In this exercise we look for the strain along [100] under uniaxial stress at which NbW2Mo2 (Fmmm) has a mean nearest-neighbour distance of 2.747 Å, within 0.001 Å. The calculations are done with PBE in SIESTA. The setting cannot be varied freely here, because results can be obtained at -1, 0, +1 and +2 % and at no other values.

A first calculation at 0 % yields 2.743 Å. At this stage the value is too low. It is known that stretching a crystal usually moves its atoms apart, and so the setting +2 % should bring the value closer to the target. The run gives 2.751 Å. A linear estimate from the last two points puts the target at roughly +1.0 %, so the next run is at +1 %, the nearest setting we can use. It yields 2.747 Å. The result is within the tolerance of the target, so we stop here, having made three runs.